This section looks for the pressure at which the density of Si3SnO8 (R3m) is 2.380 g/cm³, within 0.007 g/cm³. All runs use LDA in VASP. Calculations can be carried out only at the following settings: 0, 2.5, 5 and 7.5 GPa.

A first run at 5 GPa yields 2.470 g/cm³. Because pressure raises the density, a value that is too high indicates which side to search next. The choice is 2.5 GPa, giving 2.426 g/cm³. Next, a linear estimate through the last two runs gives about -0.1 GPa, so the run is made at 0 GPa, the nearest available. It gives 2.380 g/cm³. Here the result falls within the tolerance, which concludes the search.